The pressure that brings the band gap of TaPb2BiO6 (Pmm2) to 1.57 eV ± 0.02 eV is sought, using r2SCAN+rVV10 in VASP. The calculations used structures previously relaxed with rev-vdW-DF2. The available settings are limited to 0, 1.5, 3 and 6 GPa. No other values can be run.

At 1.5 GPa, the result is 1.45 eV. The value is below target. To find the direction, the next run is at 3 GPa: 1.35 eV. A straight-line estimate gives about -0.3 GPa. The nearest setting, 0 GPa, yields 1.56 eV. That meets the target within the tolerance. The search stops here after three runs.